**Identifying a crystal with a specified elastic constant C11 among crystals that contain thallium**

The question is which of 16 crystals that contain thallium has an elastic constant C11 within 7 GPa of 109 GPa. PBE calculations in the unnamed plane-wave code are done for one candidate at a time.

Values of the mean nearest-neighbour distance from earlier calculations are available for the candidates and are summarised below.

| candidate | mean nearest-neighbour distance (Å) |
|---|---|
| CsTlPtBr3Cl3 (R3m) | 2.6697 |
| TlSbO3 (R-3) | 2.1373 |
| TlI (rock salt) | 3.5629 |
| MgHfTlAg (F-43m) | 3.0103 |
| RbTlSnF6 (P3m1) | 2.2369 |
| ScZnTlO4 (R3m) | 2.0711 |
| La2TlCdAg4 (P4/mmm) | 3.1369 |
| ZnAlTlO4 (R3m) | 1.9787 |
| KTlSnF6 (P3m1) | 2.2111 |
| TlCl (rock salt) | 3.2660 |
| Li3TlTe3 (Pm-3m) | 3.0126 |
| Sc3Tl (Cu3Au type) | 3.2078 |
| TlBiTe2 (R-3m) | 3.2518 |
| ScTl3C3 (P6_3/mmc) | 2.3736 |
| MgZrTlAg (F-43m) | 3.0199 |
| LaMgTl (P-62m) | 3.1542 |

Earlier results for crystals that contain thallium show that those with a larger mean nearest-neighbour distance mostly have a lower elastic constant C11. This was used to guide the choice. The search begins with KTlSnF6, which gives 40 GPa. The value is under the target. Next is ZnAlTlO4, whose mean nearest-neighbour distance is smaller, at 1.9787 Å. The result is 207 GPa. From the last two results, a linear estimate gives roughly 2.1151 Å for the mean nearest-neighbour distance. The candidate left that comes nearest is TlSbO3 (2.1373 Å). It gives 112 GPa. The search ends here, as this crystal fits the target. In total, three runs were made.